**Screening crystals that contain chromium for a target maximum atomic spin moment**

PBE calculations in SIESTA, one candidate at a time, are used to find which of 14 crystals that contain chromium reaches a maximum atomic spin moment of 3.74 μB within 0.05 μB. The volume per atom of each candidate is known from earlier calculations, as listed below.

```json
[
  {"candidate": "CrSe", "structure": "wurtzite", "volume per atom (Å³)": 24.9},
  {"candidate": "NaCrWS4", "structure": "P2/m", "volume per atom (Å³)": 20.2},
  {"candidate": "Cr2O3", "structure": "R-3c", "volume per atom (Å³)": 9.9},
  {"candidate": "Cr4CdFeS8", "structure": "F-43m", "volume per atom (Å³)": 18.9},
  {"candidate": "CrBrCl", "structure": "P4/nmm", "volume per atom (Å³)": 22.9},
  {"candidate": "Cr2NiO4", "structure": "Imma", "volume per atom (Å³)": 10.3},
  {"candidate": "Ti2CrNiO6", "structure": "R3", "volume per atom (Å³)": 10.2},
  {"candidate": "CrF2", "structure": "P2_1/c", "volume per atom (Å³)": 13.6},
  {"candidate": "TiCrO3", "structure": "R-3", "volume per atom (Å³)": 10.2},
  {"candidate": "ZnCr4FeS8", "structure": "F-43m", "volume per atom (Å³)": 18.1},
  {"candidate": "CrSnO3", "structure": "R3c", "volume per atom (Å³)": 11.5},
  {"candidate": "BaCrS2", "structure": "P4/nmm", "volume per atom (Å³)": 24.4},
  {"candidate": "ZnCr2O4", "structure": "I4_1/amd", "volume per atom (Å³)": 10.5},
  {"candidate": "CrF3", "structure": "R-3c", "volume per atom (Å³)": 11.6}
]
```

Earlier results for crystals that contain chromium show that a larger volume per atom mostly goes with a larger maximum atomic spin moment, which guides the choice.

For ZnCr2O4, the first candidate, the maximum atomic spin moment is 2.66 μB.

This is too low, so a crystal with a larger volume per atom follows: NaCrWS4 (20.2 Å³), giving 2.61 μB.

The step to NaCrWS4 went the wrong way, showing that the volume per atom is not all that counts. We continue. To raise the result, the next candidate has a larger volume per atom: CrSe at 24.9 Å³, yielding 3.87 μB.

From a straight line through the last two points, the target lies at a volume per atom near 24.4 Å³. We calculate BaCrS2 (24.4 Å³) and obtain 3.74 μB.

The search stops here: this is the crystal sought.